# Search over strain along [001] under uniaxial stress for a target transverse strain in SiO2 (rutile)

The question is at which strain along [001] under uniaxial stress the transverse strain of SiO2 (rutile) reaches 1.0 %, within 0.1 %. Calculations with BKS in LAMMPS answer it. Runs are available only at -3, -1.5, +1.5 and +3 %.

The first setting is -1.5 %. It gives 0.5 %. So far the result is too low. Because a crystal that is stretched in one direction usually shrinks across it, the search moved to -3 %. That run gave 1.0 %. No further runs are needed. The tolerance is met.